Exercise: at which thickness of a film with (001) faces does the electron affinity of AlN (rock salt) reach 1.64 eV, within 0.02 eV? We answer this with calculations using HSE06@PBE in GPAW 26.7.0. The structures used here come from an earlier relaxation with r2SCAN. The runs can be done at 4, 6.1, 8.1 and 10.1 Å. No other settings are possible.

At 6.1 Å, the first calculation gives 1.35 eV. The value is below the target. We do not yet know the direction. A second run at 8.1 Å gives 1.22 eV.

The direction was wrong. A run on the other side, at 4 Å, gives 1.63 eV. This value is close enough to the target of 1.64 eV. The search stops here.